Target: a minimum direct gap of 1.865 eV for MgSnSeS (single layer), within 0.010 eV, reached by adjusting the biaxial strain in its plane. Each run is an r2SCAN calculation in VASP. Only the settings 0, +0.75, +1.5 and +2.25 % can be used for runs.

The search begins at 0 %, which gives 2.120 eV.

The result from the first run, made at one end of the settings, is too high. The search is thus confined to one side, and +1.5 % follows. The value obtained is 1.946 eV.

The last two runs, joined by a straight line, point to about +2.20 %. At +2.25 %, the nearest available, 1.871 eV is obtained.

This is close enough to the target. The search was completed in three runs.